**Determination of the pressure that yields a target density in ReSeS (P6_3mc)**

This section determines the pressure at which the density of ReSeS (P6_3mc) equals 9.516 g/cm³ to within 0.030 g/cm³, using PBE+D3(BJ) calculations in VASP 6.6.1. Calculations can be carried out only at 0, 1, 2, 3 and 4 GPa.

Starting at 1 GPa, the calculation returns 9.374 g/cm³. The current value is too low. It is known that pressure raises the density. The search therefore moves to 3 GPa, which yields 9.667 g/cm³. From a linear estimate based on the last two runs, the target lies at about 2.0 GPa. The next run is therefore made at 2 GPa, the nearest available setting, and gives 9.528 g/cm³. The result is within the tolerance, so the search is complete after three runs.